## Screening crystals with the cubic Laves structure that contain platinum for a required maximum zone-centre phonon frequency without LO shift

We look among 9 crystals with the cubic Laves structure that contain platinum for one with a maximum zone-centre phonon frequency without LO shift of 275.2 cm⁻¹, to within 3.0 cm⁻¹. Each candidate is calculated separately with PET-OMAD-S in UPET 0.3.1.

Previous calculations provide the bulk modulus for every candidate:

| candidate | bulk modulus (GPa) |
|---|---|
| NaPt2 | 137.65 |
| LiPt2 | 156.46 |
| MgPt2 | 171.84 |
| InPt2 | 164.55 |
| Cu2Pt | 201.72 |
| LaPt2 | 144.76 |
| ScPt2 | 187.29 |
| BaPt2 | 113.64 |
| CdPt2 | 183.32 |

For crystals with the cubic Laves structure that contain platinum, previous results indicate that the maximum zone-centre phonon frequency without LO shift mostly rises with the bulk modulus: a higher bulk modulus tends to mean a higher maximum zone-centre phonon frequency without LO shift. The choice of candidate follows this trend. Starting with Cu2Pt, we obtain 393.6 cm⁻¹. Too high. We move to a crystal with a lower bulk modulus, namely LaPt2 (144.76 GPa), which gives 196.5 cm⁻¹. The last two results, joined by a straight line, indicate a bulk modulus of about 167.50 GPa. The next candidate is therefore InPt2, whose bulk modulus of 164.55 GPa is closest, and the calculation gives 253.0 cm⁻¹. According to a straight line through the two most recent results, the target corresponds to a bulk modulus of about 172.33 GPa. The candidate closest to this value is MgPt2, with 171.84 GPa, and it produces 277.0 cm⁻¹. This crystal meets the target of 275.2 cm⁻¹ within the tolerance, so it is the one we were looking for, found after four runs.